### Identification of a crystal with a specified band gap among crystals that contain gallium

r2SCAN calculations in VASP are used to identify, among 10 crystals that contain gallium, a crystal whose band gap equals 1.358 eV within 0.100 eV. One candidate is calculated at a time. The crystal structures were not relaxed in these calculations but taken from a prior relaxation with PBEsol.

For every candidate, the mean atomic mass is already available and is listed below.

| candidate | mean atomic mass (u) |
|---|---|
| Ga2Au4Sn4BiSb (P-42m) | 144.4 |
| Ga2InBiO6 (P-3m1) | 55.9 |
| GaInAs2 (P-4m2) | 83.6 |
| GaInN2 (P-4m2) | 53.1 |
| ScGaIn2O6 (P-6m2) | 44.0 |
| GaInP2 (P-4m2) | 61.6 |
| GaInSb2 (P3m1) | 107.0 |
| ScGaN2 (R3m) | 35.7 |
| GaCu6Sn (Pmm2) | 71.2 |
| Ga3SbAs2 (C222_1) | 80.1 |

In previous results for crystals that contain gallium, the mean atomic mass and the band gap tend to move in opposite directions, so a higher mean atomic mass is taken to indicate a smaller band gap when candidates are selected.

Ga2Au4Sn4BiSb is calculated first and gives 0.000 eV.

A lower mean atomic mass is sought next because the value is too low, and GaInSb2, with a mean atomic mass of 107.0 u, gives 0.000 eV.

As the result is too low, GaInP2 is calculated next, its mean atomic mass of 61.6 u being lower. It yields 1.421 eV.

This crystal is therefore the one sought, and the search was ended after three runs.